# Searching among elemental crystals for a given minimum direct gap

Which of 14 elemental crystals has a minimum direct gap of 4.243 eV, within 0.300 eV? The minimum direct gap is calculated with r2SCAN+D3(BJ) in VASP 6.6.1, one candidate at a time.

For each candidate, the mean nearest-neighbour distance is already available from previous calculations.

```
candidate  structure  mean nearest-neighbour distance (Å)
S                R-3                                 2.06
Se            P2_1/c                                 2.34
N               C2/c                                 1.11
H               Cmmm                                 0.74
Te            P3_121                                 2.85
Br              Cmce                                 2.35
I               Cmce                                 2.77
O               C2/m                                 1.22
Se               R-3                                 2.37
N               Pa-3                                 1.11
O             P3_221                                 1.43
Cl              Cmce                                 2.00
S               Pnnm                                 2.05
S             P3_121                                 2.06
```

Among elemental crystals, a larger mean nearest-neighbour distance has mostly gone with a smaller minimum direct gap in earlier results. The choice of candidates follows this. S (Pnnm) is calculated first and gives a minimum direct gap of 2.547 eV. A value below the target calls for a smaller mean nearest-neighbour distance. The choice is O (P3_221), whose mean nearest-neighbour distance is 1.43 Å, and its result is 4.256 eV. The target was 4.243 eV. This crystal meets it within the tolerance, so the search stops here.